Which biaxial strain in the (001) plane brings CrAlCo2 (Heusler) to the wanted mean nearest-neighbour distance

At which biaxial strain in the (001) plane does CrAlCo2 (Heusler) reach a mean nearest-neighbour distance of 2.471 Å, within 0.001 Å? I worked this out with PET-OMat-S calculations in UPET 0.3.1. Runs are possible at 0, +0.8, +1.6 and +2.4 % and at no setting in between.

The first run, at +1.6 %, gave 2.482 Å. With the current value too high, and given that stretching a crystal usually moves its atoms apart, the sensible next step was 0 %. It produced 2.470 Å. With that, the target of 2.471 Å is met within the tolerance, and the search is done.